**Setting the density of NaScO2 (I4_1/amd) by means of pressure**

This section looks for the pressure that gives NaScO2 (I4_1/amd) a density of 3.842 g/cm³, within 0.008 g/cm³. All runs use PBEsol in Quantum ESPRESSO 7.5. Calculations are available only at 0, 1.5, 3, 4.5 and 6 GPa.

A first calculation at 4.5 GPa yields 3.825 g/cm³.
A result that is too low calls for a change of setting. The change is chosen because pressure raises the density. 6 GPa is taken next. It yields 3.865 g/cm³.
The target is 3.842 g/cm³. It lies between the results of 4.5 GPa and 6 GPa, which are next to each other. Neither is close enough. The best available setting is 4.5 GPa, giving 3.825 g/cm³. Interpolating between the two gives about 5.1 GPa.